At which number of layers does the ionisation energy of WS2 (P6_3/mmc) attain 5.86 eV, within a tolerance of 0.03 eV? This question is addressed by HSE06@PBE calculations in GPAW. The crystal structures entering these calculations had been optimized with PBE+D3(BJ). The available runs are restricted to settings of 1, 2, 3 and 4 layers.

We begin at 4 layers, which gives 5.27 eV. A result that is too low at the outermost setting leaves only one direction open. The subsequent run therefore used 2 layers, for which the value was 5.49 eV. The change was in the correct direction yet insufficient. Continuing to 1 layer yields 5.87 eV. The value thus meets the target of 5.86 eV within the stated tolerance, and the search ends here after three runs.